Aim: find the biaxial strain in the (010) plane at which MnFeCo2 (P2/m) has a net spin moment per atom of 2.05 μB (tolerance 0.01 μB). Method: PBEsol, run in Quantum ESPRESSO. Only -1.2, 0, +1.2 and +2.4 % can be run, and nothing else is available.

Run 1, at +2.4 %, gives 2.15 μB. An end setting was used first and its value is too high. Only one side is left to search, and 0 % comes next, with 2.09 μB. From a linear estimate the target lies at about -1.6 %. The run at -1.2 %, as near as is available, gives 2.04 μB. That meets the target of 2.05 μB within tolerance. No further runs needed.

The table below gives every run, in the order carried out.

| strain (%) | net moment per atom (μB) |
|---|---|
| 2.4 | 2.15 |
| 0 | 2.09 |
| -1.2 | 2.04 |